Among 11 crystals of space group P4/mmm, we look for a volume per atom of 12.118 Å³, to within 0.600 Å³, running PBEsol in GPAW 26.7.0 for one candidate after another.

For guidance, the known mean atomic mass of each candidate appears in the following table.

| candidate | mean atomic mass (u) |
|---|---|
| TiAl5Cu | 35.2 |
| TiB | 29.3 |
| CsRbBr2 | 94.5 |
| ScTaPb2O6 | 73.6 |
| TiW | 115.9 |
| TaCu2Rh | 102.7 |
| Ni4PtSi5 | 57.0 |
| PtPb3TeSe3 | 147.6 |
| Mn2ReSnC | 85.4 |
| FeNiPdPt | 104.0 |
| CoPd | 82.7 |

For crystals of space group P4/mmm, a higher mean atomic mass has mostly gone with a larger volume per atom in earlier results. The choice is guided by that.

A first calculation, for PtPb3TeSe3, returns 26.141 Å³. Too high. Turning to a lower mean atomic mass, the next candidate is Mn2ReSnC (85.4 u), which gives 12.410 Å³. The search ends here, after two runs: this crystal meets the target, 12.118 Å³.